The aim was to find the strain along [001] under uniaxial stress for which NbInTe2O2 (P2_1) has a volume per atom of 20.33 Å³, to a tolerance of 0.03 Å³. Calculations were carried out with PBEsol in VASP. Runs are available at -2, -1, 0, +1 and +2 % and at no other settings.

At +1 %, the initial run gave a value of 20.67 Å³. The next setting, 0 %, was selected on physical grounds: the value so far was too high, and stretching a crystal usually gives it more volume. This run gave 20.56 Å³.

A linear estimate based on the last two runs places the target near -2.1 %. We therefore calculated at -2 %, the closest available setting, and obtained 20.31 Å³. With this value inside the tolerance, the search was concluded.